**Target band gap of SiC3 (R3m): scan over biaxial strain in the (0001) plane**

Calculations with PBEsol in VASP were run for SiC3 (R3m) to find the biaxial strain in the (0001) plane giving a band gap of 1.163 eV, within 0.020 eV. The available settings were -0.75, 0, +0.75 and +1.5 %, and no runs were made at other values.

The search began with a run at 0 % and a result of 1.287 eV.

The value was above the target. Since a single run gave no direction, we tried +1.5 % next, which gave 1.487 eV.

Drawing a straight line through the last two results gave about −0.93 % for the target. The run at −0.75 %, the nearest possible setting, gave 1.165 eV.

This was close enough to the target, and we stopped the search at that point.

All runs made so far are collected in the following table in the order they were carried out.

```
strain (%)  band gap (eV)
0                   1.287
1.5                 1.487
−0.75               1.165
```